### Crystals that contain chlorine screened by band gap

Goal: a band gap of 7.892 eV, with a tolerance of 0.200 eV. Candidates: 11 crystals that contain chlorine. Method: G0W0@PBE in VASP, one crystal per run. The crystal structures were relaxed beforehand with PBE.

Already at hand is the mean atomic mass of every candidate:

| candidate | structure | mean atomic mass (u) |
|---|---|---|
| CuAgCl2 | P3m1 | 60.6 |
| Rb2TiCl6 | Fm-3m | 47.9 |
| Cs2LiInCl6 | Fm-3m | 60.0 |
| Cs3Br2Cl | P-6m2 | 99.0 |
| LaCl3 | P6_3/m | 61.3 |
| LaYBr3Cl3 | P-6 | 71.7 |
| Na2BrCl | R-3m | 40.3 |
| Tl5ICl4 | P4/mmm | 129.1 |
| LiCl | rock salt | 21.2 |
| PbClF | P4/nmm | 87.2 |
| Rb2PdCl6 | Fm-3m | 54.5 |

The choice rests on earlier results for crystals that contain chlorine. There, the band gap is mostly smaller where the mean atomic mass is higher.

CuAgCl2 comes first, with a band gap of 1.141 eV.

Below target, so LiCl is chosen for its lower mean atomic mass of 21.2 u. It yields 8.858 eV.

To bring the value down, the next candidate has a higher mean atomic mass: Na2BrCl (40.3 u). It returns 6.862 eV.

No match was found. Given the rule that guided the search and the values found so far, the mean atomic mass of the wanted crystal should fall between 21.2 u and 40.3 u. Every untried candidate lies outside that range. The nearest value came from LiCl, at 8.858 eV.